## Target transverse strain of ZnO (zinc blende) and the corresponding strain along [001] under uniaxial stress

A transverse strain of -0.462 %, within 0.090 %, was sought for ZnO (zinc blende) by varying the strain along [001] under uniaxial stress. All runs were performed with PBEsol in ABINIT. The settings available for the runs are limited to -2, -1, +1 and +2 %.

The search was begun at -2 %, where 0.871 % was obtained. The result up to this point was too high. This, together with the fact that a crystal that is stretched in one direction usually shrinks across it, led to -1 % being calculated next, and 0.426 % was obtained. By a linear estimate, the target is reached at about +1.0 %. The run at the nearest setting, +1 %, yielded -0.444 %. As this falls within the tolerance, no further settings were examined.